Selection by width of the top valence band among crystals of space group P-3m1

The task is to find which of 8 crystals of space group P-3m1 has a width of the top valence band of 0.42 eV, within 0.06 eV. The width of the top valence band is calculated for one candidate at a time with r2SCAN in the unnamed code.

The table below lists the volume per atom of the candidates, taken from previous calculations.

| candidate | volume per atom (Å³) |
|---|---|
| La2O3 | 16.43 |
| Ba3As2 | 38.20 |
| RbScS2O8 | 15.94 |
| ScAgSe2 | 21.79 |
| Ga2S3 | 19.99 |
| BaMg2FeH8 | 10.26 |
| Mg3Sb2 | 26.18 |
| K2TiF6 | 14.40 |

Previous results for crystals of space group P-3m1 point to a common tendency, namely that a larger volume per atom mostly accompanies a larger width of the top valence band. This informs the choice.

The first calculation, for Ga2S3, yielded 0.97 eV. Too high. Following the rule of thumb, RbScS2O8 was chosen next for its smaller volume per atom of 15.94 Å³, and it gave 0.26 eV. The straight line through the two latest results met the target at a volume per atom of about 16.85 Å³, and La2O3, at 16.43 Å³, was the nearest candidate left. It gave 0.38 eV. The result matches the target of 0.42 eV, so this is the crystal that was looked for. The search took three runs.